**Biaxial strain in the (010) plane required for a target volume per atom in Bi2SeO5 (Aem2)**

For Bi2SeO5 (Aem2), the biaxial strain in the (010) plane is varied until the volume per atom is within 0.050 Å³ of 16.136 Å³. The runs use r2SCAN+D3(BJ) in the unnamed plane-wave code. Results can be obtained for 0, +1.5, +3 and +4.5 %, and for no setting in between or beyond.

At +4.5 %, the first calculation gives 16.777 Å³. The value so far is too high. Since stretching a crystal usually gives it more volume, the next setting is +1.5 %, which gives 16.133 Å³. This run is within the tolerance. No further settings are tried. Interpolated between the runs, the setting for exactly 16.136 Å³ is about +1.51 %.